Using VASP with PBE, we vary the thickness of a film with (0001) faces for AlGaO3 (R-3) until its minimum direct gap comes to 2.67 eV, within 0.04 eV. Calculations can be done at 4.5, 8.9, 13.4 and 17.9 Å only, which sets the resolution of the answer.

A first run at 13.4 Å yields 3.50 eV.

The first value is too high, and one point gives no direction. The run at 4.5 Å returns 2.66 eV. With this, the target is met and the search is complete.